### Which strain along [11-20] under uniaxial stress gives NbN (WC type) the wanted uniaxial stress

Goal: a uniaxial stress of -4.6 GPa for NbN (WC type), within 1.0 GPa, by choice of strain along [11-20] under uniaxial stress. The runs are done with PBE in CP2K. The calculations can be set up for the following settings and no others: -2, -1, +1 and +2 %.

The search begins at +2 %, with a result of 9.2 GPa.

So far the result is too high. We know that more stretching needs more tensile stress. This points to +1 % as the next setting, which gives 4.8 GPa.

A straight line through the last two points hits the target at about -1.1 %. At -1 %, the closest available, we obtain -5.1 GPa.

The deviation from the target of -4.6 GPa is within the tolerance, so no further runs are needed.